This section records a search for the biaxial strain in the (110) plane at which the volume per atom of HgPbSe2 (P-4m2) equals 35.705 Å³ to within 0.009 Å³. All runs used PET-OMat-S in UPET. I can only run the calculation at the following settings: 0, +1, +2 and +3 %.

The first run, at +3 %, gives 35.873 Å³. The current value is too high. From physics, stretching a crystal usually gives it more volume. The next setting is therefore +2 %, and there the value is 35.842 Å³. Not yet far enough, though in the right direction. At +1 % the result is 35.802 Å³. The last step went the right way but not far enough, so I ran 0 %, further on. It gives 35.699 Å³. The result meets the target of 35.705 Å³ within the tolerance, so the search ends after four runs.